Among 10 crystals of space group P2_1/c, one with a bulk modulus of 51 GPa is sought. The tolerance is 1 GPa. Calculations run one by one with the unnamed plane-wave code and rVV10. Earlier calculations give the formation energy of each candidate. The table lists these values.

```
candidate  formation energy (eV/atom)
TeH3C4                          0.151
As2TeH4C                        0.503
PdSeS                          −0.301
Ge2SeS                         −0.345
ZrSe2                          −1.227
C5Br4                           0.062
H4C5                           −0.102
H2SeC4N                         0.093
PbHCl2                         −0.663
ZnPb2H6                         0.329
```

For crystals of space group P2_1/c, the formation energy and the bulk modulus tend to move in opposite directions. A higher formation energy usually means a lower bulk modulus. The search uses this pattern.

The search starts with C5Br4. The result is 14 GPa. The result falls short. Next comes ZrSe2, with a lower formation energy of −1.227 eV/atom. The calculation gives 51 GPa. This crystal is the one that was looked for.